Using MEAM in LAMMPS 22 Jul 2025, we look for the biaxial strain in the (0001) plane that brings the maximum zone-centre phonon frequency without LO shift of Co2Pd (CdI2 type) to 293.7 cm⁻¹, within 0.5 cm⁻¹. The runs are restricted to -3, -2, -1 and 0 %. No other settings can be used.

The search begins with a run at 0 %, giving 302.7 cm⁻¹.

The first run used the setting at one end of the range, and its value came out too high. That leaves only the settings on one side, so -1 % is tried next. It gives 299.8 cm⁻¹.

A linear estimate from the last two runs gives about -3.1 %. The nearest setting we can use is -3 %, and it yields 293.4 cm⁻¹.

That is within the tolerance, and the search is complete.